## Strain along [0001] under uniaxial stress as a control on the minimum direct gap of MgZnO2 (R-3m)

My aim in this section is to find the strain along [0001] under uniaxial stress at which MgZnO2 (R-3m) attains a minimum direct gap of 5.407 eV, to within 0.010 eV. The calculations were done with GLLB-SC, using GPAW. I did not relax the structures with the method used for the properties but beforehand, with PBEsol. Calculations are available only at the following settings: -3, -2, -1 and 0 %.

A first calculation at 0 % yields 5.198 eV. I began at one end of the range of settings, and the result there was too low. All remaining candidates lie on the opposite side, so the second run uses -2 %. It gives 5.346 eV. The straight line through the previous two results meets the target near -2.8 %. I chose -3 % as the closest setting and obtained 5.410 eV. The result falls within the tolerance, and three runs were enough to reach it.